# Adjustment of pressure to obtain a prescribed lattice parameter a for LaNbAlPbO6 (F-43m)

The pressure at which the lattice parameter a of LaNbAlPbO6 (F-43m) equals 7.6613 Å within 0.0100 Å is sought. Calculations are carried out with PBE in VASP. No setting other than 0, 5, 10 and 20 GPa can be used in a run.

At 0 GPa, a value of 7.8999 Å is obtained in the first run.

So far the result is too high. It is known that pressure usually shortens the lattice parameters. The search is therefore moved to 5 GPa, and 7.8300 Å is obtained.

A straight line through the last two runs reaches the target at about 17.1 GPa. The nearest available setting, 20 GPa, is used next and gives 7.6606 Å.

This is within the tolerance around the target of 7.6613 Å, and the search is ended after three runs.